**Finding the pressure that gives Be4Te3Se (P-4m2) the wanted density**

The task is to find the pressure that brings the density of Be4Te3Se (P-4m2) to 4.84 g/cm³, within 0.02 g/cm³, using r2SCAN in VASP 6.6.1. Here the choice is fixed in advance: a run is possible at 0, 2, 4 and 6 GPa and at no other setting.

Our first run is at 6 GPa, and it returns 5.26 g/cm³. So far the result is too high. We know that pressure raises the density. That points us to 4 GPa, which comes out at 5.13 g/cm³. A linear estimate from the last two runs points to about −0.5 GPa. Taking the nearest available setting, 0 GPa, we get 4.85 g/cm³. Close enough to 4.84 g/cm³, and the search ends after three runs.